## Search among crystals of space group P4/mmm for a target longitudinal speed of sound

We searched 9 crystals of space group P4/mmm for one with a longitudinal speed of sound of 5.9 km/s (within 0.1 km/s). Candidates were calculated one after another with r2SCAN in the unnamed plane-wave code.

Each candidate's mean atomic mass was available before the search:

\begin{tabular}{lr}
\hline
candidate & mean atomic mass (u) \\
\hline
TiAlAg2 & 73 \\
Ta2SiC & 100 \\
ZrHfN2 & 74 \\
ZrHfAsC & 89 \\
V2SiC & 35 \\
Nb2SiC & 56 \\
TiTaCN & 64 \\
YInN2 & 58 \\
TaAlPt2 & 150 \\
\hline
\end{tabular}

Earlier results for crystals of space group P4/mmm showed that those with a higher mean atomic mass mostly have a lower longitudinal speed of sound. This guided the choice of candidates.

A first calculation for ZrHfN2 gave 6.8 km/s. Since the result was too high, we chose Ta2SiC, with a higher mean atomic mass (100 u). Its result was 5.7 km/s. A linear estimate gave about 95 u for the mean atomic mass. The closest candidate left was ZrHfAsC, with 89 u, and it came out at 5.9 km/s. This was the crystal we were looking for, so the search ended after three runs.